A minimum direct gap of 1.393 eV, to within 0.100 eV, is the aim of a search among 15 crystals that contain strontium. Candidates are calculated one at a time with WC in Quantum ESPRESSO.

The volume per atom of each candidate is known from earlier calculations and is listed below.

```json
[
  {"candidate": "SrTiO3 (R3m)", "volume per atom (Å³)": 11.85},
  {"candidate": "Sr2TiSnO6 (I4/m)", "volume per atom (Å³)": 12.53},
  {"candidate": "BaSrNCl (R3m)", "volume per atom (Å³)": 24.59},
  {"candidate": "SrSnO3 (cubic perovskite)", "volume per atom (Å³)": 13.44},
  {"candidate": "BaSrBrN (R3m)", "volume per atom (Å³)": 26.01},
  {"candidate": "SrTe (rock salt)", "volume per atom (Å³)": 35.86},
  {"candidate": "BaSrIN (R3m)", "volume per atom (Å³)": 28.32},
  {"candidate": "SrH2 (fluorite)", "volume per atom (Å³)": 16.00},
  {"candidate": "SrZrO3 (cubic perovskite)", "volume per atom (Å³)": 14.14},
  {"candidate": "SrHfO3 (cubic perovskite)", "volume per atom (Å³)": 13.90},
  {"candidate": "BaSrZr2O6 (P4/mmm)", "volume per atom (Å³)": 14.42},
  {"candidate": "SrF2 (fluorite)", "volume per atom (Å³)": 15.94},
  {"candidate": "SrMg2AsP (P3m1)", "volume per atom (Å³)": 23.71},
  {"candidate": "Sr3BiN (Pm-3m)", "volume per atom (Å³)": 27.73},
  {"candidate": "SrO (rock salt)", "volume per atom (Å³)": 16.84}
]
```

Among crystals that contain strontium, a smaller minimum direct gap is mostly seen where the volume per atom is larger, according to earlier results. This guides the selection.

The search starts with SrHfO3, giving 4.071 eV. Since the target has been exceeded, BaSrBrN is chosen for its larger volume per atom of 26.01 Å³, and it gives 1.490 eV. This crystal is therefore the one sought, and the search is ended.